The band gap of PbS (P6_3mc) depends on the biaxial strain in the (0001) plane. The aim is a value of 0.342 eV, within 0.010 eV. The runs use LDA in SIESTA. These calculations start from structures relaxed with r2SCAN+rVV10. Calculations are available only at -2, -1, 0 and +1 %.

A first calculation at 0 % yields 0.185 eV. The value so far is below the target. The direction of change is not yet known. A second run at -1 % gives 0.251 eV. A straight line through the last two runs reaches the target at about -2.4 %. The nearest available setting is -2 %. It gives 0.344 eV. The tolerance is met. The search took three runs in total.